The question: which of 11 crystals that contain palladium has a maximum zone-centre phonon frequency without LO shift of 276 cm⁻¹, within 8 cm⁻¹? We calculate the maximum zone-centre phonon frequency without LO shift with PET-OMat-S in UPET, one candidate at a time. For each candidate we already know the mean atomic mass, shown in the table below.

| candidate | structure | mean atomic mass (u) |
|---|---|---|
| CuPdSnBi | Pmm2 | 124.4 |
| CoPdRu2Si8 | R3m | 49.3 |
| Cd3Pd3Sb2 | Pm | 112.5 |
| In2Co3Pd3Bi2 | Pmm2 | 114.4 |
| PdRuSi2 | P2_1/m | 65.9 |
| Co3Pd2 | P-3m1 | 77.9 |
| FePdB2 | I-4m2 | 46.0 |
| Ni3PdPt4 | P4mm | 132.9 |
| CuPd2Sn | P3m1 | 98.8 |
| CoPdSi | P-62m | 64.5 |
| Co2PdPtGe4 | Pm | 88.7 |

We can use a trend from earlier results. For crystals that contain palladium, the maximum zone-centre phonon frequency without LO shift is mostly lower where the mean atomic mass is higher.

1. We begin with Cd3Pd3Sb2, which gives 173 cm⁻¹.
2. Since the result is below the target, we pick Co2PdPtGe4, with a lower mean atomic mass of 88.7 u. Result: 276 cm⁻¹.

Close enough to 276 cm⁻¹. This crystal is the one we were after.